**Among crystals that contain hafnium, a crystal with the wanted band gap**

The task is to find, among 10 crystals that contain hafnium, a crystal with a band gap of 0.4 eV within 0.1 eV. We calculate one candidate after another with PBEsol, using VASP. Earlier calculations give the formation energy of each candidate, as listed below.

```
candidate           formation energy (eV/atom)
Ca2ZrHfS6 (Pmc2_1)                       −1.81
ZrHfNbN3 (P-3m1)                         −1.73
BaCaZrHfO6 (F-43m)                       −3.38
ZrHf2WSi4 (Pmm2)                         −0.40
HfTiSe4 (P2_1/m)                         −1.13
CaSc2HfO6 (P4/mmm)                       −2.90
Sr3HfTiO7 (I4mm)                         −3.29
ZrHf2SiO8 (Amm2)                         −3.22
HfRuN2 (P-6m2)                           −0.36
HfVIr2O8 (C222)                          −1.77
```

Earlier results for crystals that contain hafnium show that those with a higher formation energy mostly have a smaller band gap. I use this to guide the choice.

The first candidate is CaSc2HfO6, and its band gap is 1.7 eV. With the result above the target, we turn to a higher formation energy. The candidate Ca2ZrHfS6 has a formation energy of −1.81 eV/atom and gives 0.4 eV. The result for Ca2ZrHfS6, 0.4 eV, meets the target, and we stop after two runs.